### Selecting from films with (010) faces by ionisation energy

This search asks which of 10 films with (010) faces has an ionisation energy of 5.80 eV, within 0.10 eV. We calculate the ionisation energy with PBE in VASP, one candidate at a time. Earlier calculations supply these values of the mean nearest-neighbour distance for the candidates:

| candidate | crystal structure | film | mean nearest-neighbour distance (Å) |
|---|---|---|---|
| Ga2InN3(010) | Cm | 15.0 Å | 1.977 |
| MgBe3O4(010) | Cm | 4.3 Å | 1.608 |
| SiGeO4(010) | P2_1/c | 8.7 Å | 1.777 |
| CsRbAu2Se2(010) | Amm2 | 7.2 Å | 2.807 |
| AlAuC2N4(010) | C2/m | 7.9 Å | 1.419 |
| GaAlN2(010) | Cm | 6.3 Å | 1.852 |
| HfSnO4(010) | P2_1/m | 7.0 Å | 1.999 |
| Li2ZrO3(010) | C2/c | 4.5 Å | 2.038 |
| Ge2BiSbTe5(010) | Cm | 6.2 Å | 2.801 |
| AlGa2As2P(010) | Imm2 | 4.0 Å | 2.370 |

For films with (010) faces, earlier results link a larger mean nearest-neighbour distance to a lower ionisation energy in most cases, and the choice of the next candidate follows this trend.

First, we calculate AlGa2As2P(010) and obtain 5.32 eV. Since the value is too low, we move to a smaller mean nearest-neighbour distance and calculate Li2ZrO3(010) (2.038 Å), which yields 4.76 eV. The rule of thumb fails for Li2ZrO3(010), whose result moves away from the target. Other factors besides the mean nearest-neighbour distance matter. To raise the value, the next candidate is MgBe3O4(010), with a smaller mean nearest-neighbour distance of 1.608 Å. It gives 5.74 eV. This crystal meets the target, and the search ends.